Which strain along [010] under uniaxial stress gives TiTaVSi6 (P2) a volume per atom of 13.558 Å³ within 0.020 Å³? Calculations with PBEsol in VASP answer this. The accessible settings are limited to 0, +1, +2 and +3 %.

A first calculation at +2 % returns 13.755 Å³.

The search moves to 0 %, because the value is too high and stretching a crystal usually gives it more volume. The result there is 13.557 Å³.

This is within the tolerance, so the search ends after two runs.